To find a maximum atomic spin moment of 3.560 μB, within 0.070 μB, among 11 films that contain manganese, I ran PBEsol calculations in Quantum ESPRESSO for one candidate after another.

From earlier calculations, the mean nearest-neighbour distance is already available for all candidates:

| candidate | crystal structure | film | mean nearest-neighbour distance (Å) |
|---|---|---|---|
| MnPt3(111) | Cu3Au type | 8.9 Å | 2.6970 |
| MnNi(110) | CsCl type | 10.1 Å | 2.4403 |
| MnCoAs(100) | P4/nmm | 3.6 Å | 2.3956 |
| MnCoB2(100) | Pmn2_1 | 4.5 Å | 1.9384 |
| Mn2SeS(11-20) | P3m1 | 8.0 Å | 2.3821 |
| K2MnF4(001) | I4/mmm | 13.1 Å | 2.2533 |
| Li2MnO2F(010) | Cc | 8.7 Å | 1.8842 |
| MnAs(001) | Pnma | 6.0 Å | 2.3785 |
| MnGaNi2(100) | I4/mmm | 5.6 Å | 2.4400 |
| MnB(001) | Pnma | 6.1 Å | 1.9129 |
| MnGaCo2(110) | Heusler | 6.0 Å | 2.3845 |

As a guide, earlier results for films that contain manganese suggest that a larger mean nearest-neighbour distance usually goes with a larger maximum atomic spin moment, and candidates are chosen on that basis.

The first candidate is MnAs(001), with a calculated maximum atomic spin moment of 2.781 μB. Since the result is below the target, I chose a crystal with a larger mean nearest-neighbour distance, namely MnNi(110) (2.4403 Å), which gave 3.530 μB. That matches the target of 3.560 μB, so this crystal is the one looked for.